The electronic permittivity of crystals of space group I-4m2: a screening study

Among 16 crystals of space group I-4m2, a crystal with an electronic permittivity of 5.59, within 0.20, is sought. Each candidate is calculated in turn with PBEsol using VASP. Earlier calculations give the following values of band gap for the candidates.

| candidate | band gap (eV) |
|---|---|
| Y2AsPO8 | 4.217 |
| NaLu2AgO4 | 0.398 |
| HfTiSi2O8 | 2.647 |
| AlGa2P3 | 1.476 |
| ScNbSi2O8 | 2.967 |
| Al2GaAsP2 | 1.395 |
| ThHfSi2O8 | 4.687 |
| ZrTiO4 | 2.227 |
| HfSi2SnO8 | 2.871 |
| TiSi2SnO8 | 2.793 |
| YScP2O8 | 4.349 |
| ScNbGe2O8 | 3.174 |
| ZrSi2SnO8 | 2.809 |
| TiGeO4 | 2.485 |
| Al2GaN3 | 3.143 |
| CsScF4 | 6.595 |

In earlier results for crystals of space group I-4m2, the electronic permittivity is mostly lower when the band gap is larger. This relation is used to select the next candidate.

The first candidate is Al2GaN3, with a calculated electronic permittivity of 4.99.

With the result too low, the search turns to a smaller band gap. HfTiSi2O8, with 2.647 eV, gives 4.86.

Against the rule of thumb, HfTiSi2O8 moved the result away from the target. The band gap is therefore not the only factor, and the search goes on. With the result too low, the search turns to a smaller band gap. ZrTiO4, with 2.227 eV, gives 5.61.

This matches the target within the tolerance, so this crystal is the one sought.